The question is at which pressure the change in volume per atom of Li2Be2TeC (P4mm) reaches -13.0 %. A tolerance of 0.6 % is allowed. Calculations with PBE in Quantum ESPRESSO answer it. Only the following settings can be computed: 5, 10, 15 and 20 GPa.

The first run is at 5 GPa. It gives -7.9 %. An extreme setting was tried first. The value there is too high. Only one direction is left open. Setting 10 GPa is run next. It yields -12.8 %. This is within tolerance. The answer is 10 GPa, where the value is -12.8 %. The search used two runs.